The task is to find the share of Ti replaced by Ge that brings the density of TiO2 (P6_222) to 3.047 g/cm³, within 0.060 g/cm³. Calculations with r2SCAN in VASP answer it. At present the workflow accepts just the settings 0, 33.3, 66.7 and 100 %.

Our first run uses 33.3 % and returns 2.592 g/cm³. Too low so far. To learn which way to go, we add a run at 66.7 %, which gives 3.016 g/cm³. That meets the tolerance, and the search for 3.047 g/cm³ ends here.